The question is at which biaxial strain in the (110) plane the minimum direct gap of KNaNbSbO6 (F-43m) reaches 3.71 eV, within 0.06 eV. Calculations with HSE06@PBE in GPAW 26.7.0 answer it. Before these calculations, all structures had been relaxed with PBE. Runs are available only at -1.5, 0, +1.5 and +3 %.

Starting at 0 %, the calculation gives 4.16 eV. The value exceeds the target. With only one run the direction is unclear. At +3 %, the second run gives 3.61 eV. The target falls between the values at 0 % and +3 %. A run at +1.5 % gives 3.89 eV. The settings +1.5 % and +3 % are neighbours. The target of 3.71 eV lies between their results. Neither result is within the tolerance. The closer one is +3 %, with 3.61 eV. A straight line between the two results reaches the target at about +2.5 %.